## Finding a crystal with a set transverse speed of sound among crystals of four elements

Among 11 crystals of four elements, the aim was a transverse speed of sound of 0.949 km/s to within 0.100 km/s. Each candidate was calculated in turn with SevenNet-0 in SevenNet 0.13.0. The volume per atom of each candidate was known from earlier calculations:

\begin{tabular}{lr}
\hline
candidate & volume per atom (Å³) \\
\hline
Sc2ZnN2F2 (F-43m) & 13.8 \\
Mg4SiSnO8 (C2/m) & 11.0 \\
Na4Ta3SbO12 (P-1) & 12.0 \\
ScTiAl2O6 (R3) & 10.0 \\
Al4Ni2IrRu (R-3m) & 12.9 \\
RbAuC2N2 (R-3) & 27.6 \\
CaZnFe4O8 (R3m) & 11.8 \\
LaNbSi2O8 (I-4m2) & 12.2 \\
PdPtTeSe (Pmm2) & 24.4 \\
Zn3AlAg3Sn (Pm) & 18.3 \\
Zn2SiSnAs4 (Ama2) & 24.5 \\
\hline
\end{tabular}

We relied on a trend seen earlier for crystals of four elements, where those with a larger volume per atom mostly had a lower transverse speed of sound. We started with Sc2ZnN2F2, which gave 2.623 km/s. The value exceeded the target, so we moved to a larger volume per atom and took PdPtTeSe (24.4 Å³), which gave 1.148 km/s. From a straight line through the two latest results, the target lay near a volume per atom of 25.8 Å³. We took Zn2SiSnAs4, at 24.5 Å³, and obtained 1.689 km/s. Contrary to the rule of thumb, Zn2SiSnAs4 took the result further from the target. The volume per atom alone did not decide the outcome, and we continued. To bring the value down, we picked RbAuC2N2, with a larger volume per atom of 27.6 Å³, and obtained 0.943 km/s. That matched the target of 0.949 km/s, so the search stopped after four runs.